**Selecting crystals that contain platinum by minimum direct gap**

Goal: find, among 12 crystals that contain platinum, a crystal whose minimum direct gap is within 0.10 eV of 2.73 eV. The minimum direct gap of each candidate is calculated separately with HSE06@PBE in GPAW. The geometries come from a prior relaxation with PBEsol. The mean atomic mass of each candidate is known in advance:

```
candidate             mean atomic mass (u)
Ag2PtF6 (P-3m1)                      58.31
K2PtF6 (P-3m1)                       43.03
Cs2PtH6 (Fm-3m)                      51.88
Rb2PtH6 (Fm-3m)                      41.34
K2PtC2 (P-3m1)                       59.46
Na2PtF6 (P-3m1)                      39.45
PtSnS4 (Imma)                        73.67
Cs4PdPtC4 (P-3m1)                    88.12
CdPtCl6 (R-3)                        65.02
Cs2PtS2 (Immm)                      105.00
ZnPtF6 (R-3)                         46.81
YPtSb (half-Heusler)                135.25
```

Within crystals that contain platinum, earlier results link a higher mean atomic mass to a smaller minimum direct gap in most cases. Candidates are chosen with this in mind.

For K2PtF6, the first candidate, the minimum direct gap comes out at 4.76 eV.

To bring the value down, Cs4PdPtC4 is chosen for its higher mean atomic mass of 88.12 u. It yields 2.49 eV.

A linear estimate from the last two results points to a mean atomic mass near 83.35 u. The closest remaining candidate is PtSnS4, at 73.67 u, with 1.81 eV.

Contrary to the rule of thumb, PtSnS4 lies further from the target than the previous candidate. The mean atomic mass evidently does not decide the outcome alone, and the search goes on. To bring the value up, Cs2PtH6 is chosen for its lower mean atomic mass of 51.88 u. It yields 4.84 eV.

Linear estimate from the last two results: a mean atomic mass of about 67.05 u. Nearest remaining candidate: CdPtCl6 (65.02 u). Result: 2.73 eV.

With this result the crystal in question is found, after five runs.